Among 11 crystals that contain tellurium, a crystal with a mean nearest-neighbour distance of 2.8509 Å, within 0.0200 Å, is sought. Each mean nearest-neighbour distance comes from a PBE calculation in VASP 6.6.1, done one candidate after another.

The table lists the mean atomic mass of each candidate, which is already known.

```
candidate,mean atomic mass (u)
Zn8Te3Se4S (P3m1),78
Cd6Te4SeS (C222),108
Y4P2Te3 (P-6m2),89
SnPbTeS (Pm),121
Pb4TeSeS2 (I-4m2),137
Bi4TeSO4 (P4/nmm),106
Mg3Cd3Te5S (P31m),90
TeS3 (Im-3m),56
ZnCd2Te2Se (P3m1),104
Ge3SnTe2SeS (Pm),88
Ca2TiTeO6 (C2/m),35
```

The choice is guided by earlier results for crystals that contain tellurium: those with a higher mean atomic mass mostly have a larger mean nearest-neighbour distance.

For the first candidate, Cd6Te4SeS, the result is 2.7415 Å. Since the result is too low, SnPbTeS is chosen for its higher mean atomic mass (121 u). It gives 2.8503 Å. This is within the tolerance of the target, so this crystal is the one sought.